### Search for the pressure that gives PbF2 (fluorite) a target maximum zone-centre phonon frequency without LO shift

The question is at which pressure the maximum zone-centre phonon frequency without LO shift of PbF2 (fluorite) reaches 295 cm⁻¹, within 3 cm⁻¹. Calculations with PET-OMAD-S in UPET answer it. Runs are possible only at the following settings: 5, 10, 15 and 20 GPa.

A first run at 20 GPa gives 335 cm⁻¹. Step one took the extreme setting. The value came out too high. This leaves settings on a single side. 15 GPa is chosen next. The result is 316 cm⁻¹.

By a straight line through the last two points, the target lies near 9.5 GPa. 10 GPa is the nearest setting available. It yields 294 cm⁻¹. This matches the target of 295 cm⁻¹ closely enough. The search ends.

The following table gives every run described so far. The rows follow the order in which the runs were made.

\begin{tabular}{lr}
\hline
pressure (GPa) & max. phonon at Γ, no LO shift (cm⁻¹) \\
\hline
20 & 335 \\
15 & 316 \\
10 & 294 \\
\hline
\end{tabular}